I looked for a shear modulus of 47.5 GPa, within 2.0 GPa, among 9 crystals that contain aluminium. Each candidate was calculated in turn, using PET-MAD-S 1.6+D3(BJ) in UPET 0.3.1.

From earlier calculations, the candidates have the following mean nearest-neighbour distances.

```
candidate     structure  mean nearest-neighbour distance (Å)
YScAl4N6             Pm                                2.035
Al2GaB3P6            Cm                                2.068
Al3In3As2P4          Cm                                2.427
Y5AlP6            P-6m2                                2.691
CaAlAsO          P6_3mc                                2.070
Al2In2SbAs2P         Pm                                2.491
Al2Cu2TeSeS2         P1                                2.341
Al8Te3Se3S2          Pm                                2.442
AlInAsP            P3m1                                2.466
```

Earlier results help here. For crystals that contain aluminium, those with a larger mean nearest-neighbour distance mostly show a lower shear modulus. So the mean nearest-neighbour distance guides the search. Al3In3As2P4 came first, with a result of 35.8 GPa. That falls short. A crystal with a smaller mean nearest-neighbour distance should help, so I ran Al2Cu2TeSeS2, whose mean nearest-neighbour distance is 2.341 Å. It gave 30.2 GPa. That didn't follow the rule. The result for Al2Cu2TeSeS2 moved away from the target, so more than mean nearest-neighbour distance matters here. I kept going. To bring the value up, I go to a crystal with a smaller mean nearest-neighbour distance: CaAlAsO (2.070 Å). It gives 48.0 GPa. That matches 47.5 GPa within the tolerance. This is the one. It took three runs.